## Biaxial strain in the (010) plane as a route to a target in-plane stress in BaMg14Ga (Amm2)

The aim is to find the biaxial strain in the (010) plane at which BaMg14Ga (Amm2) has an in-plane stress of 0.499 GPa, within 0.050 GPa. Each run is an LDA calculation in VASP. The search is limited to the settings -1, -0.5, +0.5 and +1 %, since runs are possible there and nowhere else.

The first run, at -0.5 %, gives -0.289 GPa. So far the result is too low. It is known that more stretching needs more tensile stress. This points to +0.5 % as the next setting, which gives 0.266 GPa. A straight line through the last two points crosses the target at about +0.92 %. Of the available settings, +1 % is nearest. It gives 0.504 GPa. This result is close enough to the target, so no further run is needed.